We search for the strain along [001] under uniaxial stress at which the density of AlIn3N4 (C2/m) reaches 7.68 g/cm³ within 0.01 g/cm³, using PBEsol calculations in VASP. The available settings are limited to -1, 0, +1 and +2 %.

At +1 %, the first calculation yields 7.63 g/cm³. So far the result is too low. From physics, stretching a crystal usually lowers its density. This points to -1 %, and the run gives 7.69 g/cm³. The result meets the target of 7.68 g/cm³ within the tolerance, so the search stops after two runs. We interpolate between the calculated points and find that exactly 7.68 g/cm³ lies near -0.67 %.